Goal: find the share of Si replaced by Ge that brings the lattice parameter c of SiO2 (P4_12_12) to 6.86 Å, give or take 0.01 Å. Method: MACE-MPA-0+D3(BJ), code: MACE 0.3.16. Only 0, 25, 50, 75 and 100 % are available as settings for a run.

We start at 75 % and get 7.00 Å. Too high, but one point says nothing about the direction. A second run at 50 % gives 6.91 Å. A linear estimate from the last two runs points to about 36 %. We run at the closest available setting, 25 %, and get 6.89 Å. The last step went the right way but not far enough, so we go further, to 0 %. It gives 6.86 Å. This is within the tolerance, and the search is complete after four runs.

Below is the full list of runs, in the same order as they were made.

| share replaced (%) | c (Å) |
|---|---|
| 75 | 7.00 |
| 50 | 6.91 |
| 25 | 6.89 |
| 0 | 6.86 |